### Searching crystals that contain carbon for a given density

The question here is which of 13 crystals that contain carbon reaches a density of 7.039 g/cm³, within 0.300 g/cm³. Candidates are calculated one after the other with r2SCAN+D3(BJ)-ATM, using the unnamed plane-wave code. Below, the candidates are listed with their mean atomic mass, which did not need to be calculated for the search.

| candidate | mean atomic mass (u) |
|---|---|
| TeH5C9ClO (P-1) | 17.19 |
| CdCN2 (R-3m) | 38.11 |
| Cd2AgCCl (P4mm) | 76.03 |
| NbSiC2 (P3m1) | 36.25 |
| Ti3Mo3C2N4 (P-3m1) | 42.63 |
| TeH3C4 (P2_1/c) | 22.33 |
| HfTaNbC3 (I4mm) | 81.40 |
| Hf3Mo3C2N4 (P-3m1) | 75.28 |
| Ti8C5 (R-3m) | 34.08 |
| ZrTaCN (P3m1) | 74.55 |
| CF4 (C2/c) | 17.60 |
| Ge2Se6C (C222) | 70.12 |
| HC4IN (P-1) | 27.14 |

Among crystals that contain carbon, earlier results suggest that a higher mean atomic mass mostly goes with a higher density. The search uses this to choose the next candidate.

For the first candidate, TeH3C4, the calculation gives 2.736 g/cm³. That is below the target. The next candidate therefore has a higher mean atomic mass: Ti3Mo3C2N4, at 42.63 u, which gives 7.012 g/cm³. This crystal fits the search, and no further candidates are needed.